Task: find the biaxial strain in the (0001) plane at which the mean nearest-neighbour distance of NiSb (NiAs type) reaches 2.568 Å, within 0.001 Å. Calculations use PET-MAD-S 1.6 in UPET. We can run at -1, 0, +1 and +2 % and at no other setting.

The first run is at 0 %. It gives 2.577 Å.
Too high. The direction is not yet known. A probe at +2 % gives 2.568 Å.
The target was 2.568 Å. This result is within the tolerance, so the search stops.